This entry records a search over pressure for YAlO3 (R-3). The target is a volume per atom of 10.7 Å³, within 0.1 Å³, and each run is a PBEsol calculation in VASP. The available runs cover 0, 2, 4 and 8 GPa and nothing in between.

The run at 2 GPa comes out at 11.1 Å³. At this point the value was too high, and it is known that pressure lowers the volume per atom. Following that, I tried 4 GPa, which gave 11.0 Å³. A linear estimate gives about 10.0 GPa. The nearest available setting is 8 GPa, and there the value is 10.7 Å³. This result meets the target within the tolerance, and three runs were enough.

The table below gives every run, in the order in which I ran them.

| pressure (GPa) | volume per atom (Å³) |
|---|---|
| 2 | 11.1 |
| 4 | 11.0 |
| 8 | 10.7 |